## Finding a wanted volume per atom among crystals that contain silicon

We search 9 crystals that contain silicon for one with a volume per atom of 21.04 Å³, within 0.60 Å³. Each candidate is calculated in turn with PBE in the unnamed code.

For guidance, the table below gives the known mean atomic mass of each candidate.

| candidate | mean atomic mass (u) |
|---|---|
| Si4Se3 (I4mm) | 50 |
| Ca2Si3N3 (R32) | 26 |
| BaGaSiCl (P-6m2) | 68 |
| Co2Si (P-62m) | 49 |
| Nb2SiO2 (P6_3/mmc) | 49 |
| Si3C2 (P-62m) | 22 |
| SiC4 (P6_3/mmc) | 15 |
| ZrAl3Si3 (Pm-3m) | 37 |
| Zr2HfSi2 (P-3m1) | 83 |

The choice is guided by a trend seen in earlier results for crystals that contain silicon: a higher mean atomic mass mostly means a larger volume per atom.

The search begins with Si3C2. Its calculated volume per atom is 10.90 Å³.

Too low, so we pick a higher mean atomic mass. For ZrAl3Si3, with 37 u, we get 20.90 Å³.

This crystal meets the target of 21.04 Å³, so the search stops after two runs.